Search among single layers that contain sulfur for a target net spin moment per atom

This report tracks a search among 13 single layers that contain sulfur for a net spin moment per atom of 0.28 μB within 0.02 μB, using PBE+D3(BJ) in VASP, one candidate per run.

Earlier calculations give the following mean nearest-neighbour distance for the candidates:

```
candidate  mean nearest-neighbour distance (Å)
VSnSe3S                                  2.471
TiVS4                                    2.365
MnGa2S4                                  2.311
VSn2S6                                   2.467
VCrS4                                    2.322
NiPSeS2                                  2.157
HfVS4                                    2.418
VSnS4                                    2.414
ZrVSe2S2                                 2.462
MnS2                                     2.214
NiPS3                                    2.123
NbVS4                                    2.393
VPtSe3S                                  2.420
```

Among single layers that contain sulfur, a larger mean nearest-neighbour distance has mostly gone with a smaller net spin moment per atom in earlier results, and the choice follows this.

We start with HfVS4. Its net spin moment per atom comes out as 0.17 μB. Since the value is too low, we pick TiVS4, whose mean nearest-neighbour distance is smaller at 2.365 Å. The result is 0.08 μB. The result for TiVS4 moved away from the target, against the rule of thumb, so mean nearest-neighbour distance is not all that counts. The search continues. Since the value is too low, we pick MnGa2S4, whose mean nearest-neighbour distance is smaller at 2.311 Å. The result is 0.60 μB. The last two results, joined by a straight line, point to a mean nearest-neighbour distance near 2.344 Å. Among those left, VCrS4 at 2.322 Å is closest, and it gives 0.27 μB. The target of 0.28 μB is met, and the search ends with this crystal.